This part of the data set asks which of 10 crystals that contain fluorine has a band gap of 1.8 eV, within 0.2 eV. The band gap is calculated for one candidate at a time with PBEsol in the unnamed plane-wave code.

The table below lists the mean atomic mass of each candidate, which was known before the search began.

```
candidate,structure,mean atomic mass (u)
MnF2,CdI2 type,31
TlF,NiAs type,112
RbCdF3,Pm-3m,51
Rb2GeF6,Fm-3m,40
NaHF2,R-3m,15
RbHgF3,Pm-3m,69
ScF3,ReO3 type,25
KVF3,cubic perovskite,29
PbF2,Pnma,82
LaF3,P6_3/mmc,49
```

Among crystals that contain fluorine, earlier results suggest that the band gap mostly falls as the mean atomic mass rises. The search uses this to choose the next candidate.

Rb2GeF6 is calculated first, with a result of 6.2 eV.

That is above the target. The next candidate therefore has a higher mean atomic mass: PbF2, at 82 u, which gives 4.2 eV.

To bring the result down, the search picks a crystal with a higher mean atomic mass: TlF (112 u). It gives 1.9 eV.

With this result the search is complete. It took three runs in total.